**Which strain along [0001] under uniaxial stress gives SrSnO3 (R-3) the volume per atom I wanted**

At what strain along [0001] under uniaxial stress does SrSnO3 (R-3) reach a volume per atom of 15.22 Å³, within 0.01 Å³? I worked it out with PBE+D3 calculations in SIESTA 5.4.2. For this I'm restricted to runs at -3, -2, -1 and 0 %.

At −3 % the first calculation gives 15.03 Å³. At this point the value is too low. Since stretching a crystal usually gives it more volume, I moved to −2 %, which gave 15.13 Å³. A linear estimate from the last two runs gives roughly −1.1 %, so the next run was at −1 %, the closest I can do, with 15.22 Å³. Since this is within the tolerance, I ended the search here.